## Setting the in-plane stress of SiC (R3m) through the biaxial strain in the (0001) plane

The task was to find, by calculation with MEAM in LAMMPS, the biaxial strain in the (0001) plane at which SiC (R3m) has an in-plane stress of −6.6 GPa within 1.0 GPa. I should say that runs are possible at -2.4, -1.2, +1.2 and +2.4 % and at nothing in between.

The first run was at +1.2 %, with a result of 6.4 GPa. The value so far is too high. Since more stretching needs more tensile stress, the next setting belongs on the side that corrects this, so I tried −2.4 %, which gives −13.4 GPa. Going by a straight line through the last two points, the target should be reached near −1.2 %. The nearest available setting, −1.2 %, gave −6.7 GPa. This result is close enough to −6.6 GPa, so no further runs are needed. The search took three runs in total.